Which of the crystals of space group I-42m has the formation energy we want?

Which of these 12 crystals of space group I-42m has a formation energy of -2.97 eV/atom, within 0.10 eV/atom? We calculate the formation energy for one candidate at a time, using vdW-DF-C09 in SIESTA.

Before we start, it helps to look at the volume per atom of each candidate. These values come from earlier calculations:

| candidate | volume per atom (Å³) |
|---|---|
| Li2ZnSnS4 | 21.12 |
| KNb2BiO6 | 12.96 |
| Sr3Li4PbN4 | 17.77 |
| KLaNb2O6 | 12.89 |
| Ag2HgSnSe4 | 27.70 |
| Ag3AsSe4 | 26.54 |
| BaNa2SiSe4 | 27.47 |
| Au3AsSe4 | 26.49 |
| KYNb2O6 | 12.43 |
| SrLi4Pb3N4 | 17.46 |
| Cu3AsSe4 | 22.13 |
| Au2HgSnSe4 | 27.81 |

For crystals of space group I-42m, a larger volume per atom mostly goes with a higher formation energy, as earlier results show. That helps us decide which candidate to try.

We begin with SrLi4Pb3N4, and the result is -0.21 eV/atom.

To bring the value down, we go to a crystal with a smaller volume per atom: KYNb2O6, at 12.43 Å³. This gives -2.96 eV/atom.

This crystal meets the target of -2.97 eV/atom, so no more candidates need to be checked. In total the search took two runs.